This study addressed the strain along [010] under uniaxial stress required for a mean nearest-neighbour distance of 2.1586 Å in KHf2BiO6 (Pmm2), within 0.0010 Å. The mean nearest-neighbour distance was calculated with PBE using VASP. Only the settings -3, -1.5, 0, +1.5 and +3 % were available for the calculations.

A first calculation was performed at 0 % and yielded 2.1553 Å.
The result was too low, so the next setting was taken on the side indicated by the relation that stretching a crystal usually moves its atoms apart. +3 % was then calculated, giving 2.1676 Å.
A linear estimate based on the last two runs gave about +0.8 %, and the next calculation was made at the nearest setting, +1.5 %. It gave 2.1617 Å.
Although the target of 2.1586 Å lay between the results for the neighbouring settings 0 % and +1.5 %, neither was within the tolerance, and the search therefore found no suitable setting. The best result was 2.1617 Å, for +1.5 %. Interpolating linearly between the two gave an estimate of about +0.8 %.